The question is this. Which of 15 films that contain sulfur has an ionisation energy of 6.06 eV, within 0.05 eV? The ionisation energy is calculated for one candidate at a time, with PBE+D3 in CP2K. The geometries were not relaxed with the same method. They had been relaxed with PBE in advance. The table below gives the band gap of each candidate, taken from earlier calculations.

\begin{tabular}{lrrr}
\hline
candidate & crystal structure & film & band gap (eV) \\
\hline
ZnS(10-10) & wurtzite & 10.0 Å & 2.23 \\
CuSbS2(010) & Pnma & 5.7 Å & 0.84 \\
GaInS3(010) & Cm & 3.8 Å & 2.22 \\
AgPS3(110) & C2/m & 17.0 Å & 1.43 \\
Si5S2O8(001) & – & 9 Å, S at the surface & 2.83 \\
CdS(11-20) & wurtzite & 10.5 Å & 1.72 \\
CuAgAs2S2(100) & Pmn2\_1 & 3.9 Å & 0.35 \\
Zn6Cd2TeS7(11-20) & – & 8 Å, Te at the surface & 2.26 \\
Cd5Te2Se2S(11-20) & R3m & 8.9 Å & 1.34 \\
NaLiAl2S4(11-20) & P3m1 & 9.6 Å & 2.23 \\
Cd3HgSe2S2(010) & Cm & 10.8 Å & 1.19 \\
La2SO2(11-20) & P-3m1 & 4.1 Å & 2.80 \\
In2S3(10-11) & R-3c & 5.5 Å & 1.33 \\
Cd5Te4S(11-20) & R3m & 9.2 Å & 1.41 \\
Zn3CdS4(11-20) & – & 8 Å, S at the surface & 2.28 \\
\hline
\end{tabular}

Among films that contain sulfur, a larger band gap mostly goes with a higher ionisation energy. We use this to guide the search. We begin with GaInS3(010). The result is 6.20 eV. The value is too high. A smaller band gap is called for, so AgPS3(110) comes next (1.43 eV). The result is 5.74 eV. This is too low. The next candidate should have a larger band gap. We take CdS(11-20), with a band gap of 1.72 eV. It gives 6.06 eV. The search is complete after three runs. This is the crystal sought.